## Search among films with (100) faces for a target ionisation energy

The target is an ionisation energy of 4.9 eV, within 0.1 eV. The candidates are 13 films with (100) faces. Each run uses PBEsol in Quantum ESPRESSO on one candidate. The mean nearest-neighbour distance of each candidate is known from earlier calculations. The table lists these values.

```
candidate        crystal structure    film  mean nearest-neighbour distance (Å)
GaIn2SbAs2(100)               Imm2   8.6 Å                                2.545
Li2SnO3(100)                Cmc2_1  10.1 Å                                1.912
Al3Cu2AgO6(100)               C2/m  19.4 Å                                1.860
Cd2TeSe(100)                P4/nmm   4.2 Å                                2.672
NbGaO4(100)                   C2/m  11.9 Å                                1.890
Mg3Br4F2(100)               I4/mmm  15.4 Å                                2.261
KCdSb(100)                  P4/nmm  11.9 Å                                3.075
CoF2(100)                   rutile   4.6 Å                                1.948
ZrTiO4(100)                   C2/m  10.1 Å                                1.961
SiO2(100)                     P2_1   4.4 Å                                1.632
CaLaAlO4(100)                 I4mm   5.6 Å                                2.012
GaInO3(100)                   C2/m   6.3 Å                                1.913
Pb2SeS(100)                 P4/nmm   6.4 Å                                2.690
```

For films with (100) faces, earlier results link mean nearest-neighbour distance and ionisation energy. A higher value of one mostly comes with a lower value of the other. The choice of candidates follows this.

1. Candidate 1 is GaInO3(100), with an ionisation energy of 6.8 eV.
2. The result is too high. So the search turns to a larger mean nearest-neighbour distance. The choice is GaIn2SbAs2(100), at 2.545 Å. Its result is 4.9 eV.

This is within the tolerance. This crystal is the one sought.